The goal is to find, among 12 crystals of three elements, a crystal whose band gap is 1.8 eV to within 0.1 eV. The band gap was computed with PBE in GPAW, candidate by candidate. The crystal structures were relaxed beforehand with a different method, PBEsol. The mean atomic mass is already known for every candidate:

| candidate | structure | mean atomic mass (u) |
|---|---|---|
| Zr3P2S3 | P-62m | 54 |
| Al2GaAs3 | Imm2 | 58 |
| GaInO3 | R3 | 47 |
| LuTaO4 | P-4m2 | 70 |
| Li3VO4 | Pmn2_1 | 17 |
| In2Ag2Au | Aea2 | 128 |
| WSiO5 | Pm | 42 |
| AlAuSe2 | P3m1 | 95 |
| GeSn4C3 | P-43m | 73 |
| MoPO5 | P4/n | 30 |
| TiWO5 | I4mm | 45 |
| Cu3Au3Sn2 | Pmm2 | 127 |

Among crystals of three elements, the earlier data show mean atomic mass and band gap mostly moving in opposite directions: a higher mean atomic mass usually means a smaller band gap. The choice of candidates follows that.

Starting with Li3VO4, the calculated band gap is 3.9 eV. That's above the target. Next is GeSn4C3, whose mean atomic mass is higher at 73 u, and it gives 0.0 eV. A straight line through the last two results puts the target at a mean atomic mass of about 47 u. Of the candidates left, GaInO3 is closest (47 u), and it gives 1.9 eV. This one meets the target of 1.8 eV, so the search ends here after three runs.